Value of share of Sn replaced by As giving a required lattice parameter b for SnC (Pnnm)

Sought: the share of Sn replaced by As at which SnC (Pnnm) has a lattice parameter b of 6.0545 Å, within 0.0100 Å. Calculated with PBEsol in VASP. No settings other than 0, 6.25, 12.5 and 25 % are available for runs.

First run at 6.25 %: 6.2074 Å. Too high, with no direction known from one run. A second run at 0 % yields 6.2527 Å.

Taking the last two runs as a straight line, the target falls at about 27.3 %. The closest setting available, 25 %, yields 6.0514 Å. This meets the target within the tolerance. The search ends after three runs.